This part of the work searches over biaxial strain in the (001) plane for Cu3Sn5O8 (P4mm) until its mean nearest-neighbour distance matches 2.095 Å to within 0.001 Å, using rev-vdW-DF2 calculations in VASP. The available settings are -2.25, -1.5, -0.75 and 0 %, and nothing in between can be run.

The first run, at −0.75 %, gives 2.110 Å.

So far the result is too high. Since stretching a crystal usually moves its atoms apart, we moved to −1.5 % next, and that gave 2.102 Å.

Following a straight line through the last two runs, the target should be near −2.16 %. At −2.25 %, the nearest setting available, we get 2.095 Å.

We are now within the tolerance of the target, so no further runs are needed. In total the search took three runs.